Search for Nb2W2Mo (Cm): at what biaxial strain in the (001) plane is the density equal to 13.03 g/cm³, within 0.03 g/cm³? Each run is an r2SCAN calculation in VASP 6.6.1. Runs are available only at -3, -1.5, 0, +1.5 and +3 %.

Starting at +3 % gives 12.61 g/cm³. So far the value is too low. The search moves to 0 % because stretching a crystal usually lowers its density. Result: 13.02 g/cm³. That is close enough to 13.03 g/cm³. Search done after two runs.